**Finding the biaxial strain in its plane that gives SnSe (single layer) the mean nearest-neighbour distance I want**

The question is at which biaxial strain in its plane the mean nearest-neighbour distance of SnSe (single layer) reaches 2.7249 Å, within 0.0006 Å, and PBE calculations in Quantum ESPRESSO are used to find it. Only -2, -1, 0, +1 and +2 % are available as settings for the runs.

At 0 %, the first result is 2.7280 Å. That is too high, and since a single run does not show which way to go, a second run was made at +2 %, giving 2.7231 Å. Drawing a straight line through the two most recent points puts the target near +1.3 %, so the next run is at +1 %, the closest setting available, and it yields 2.7252 Å. That is within the tolerance of the target, so the search stops here.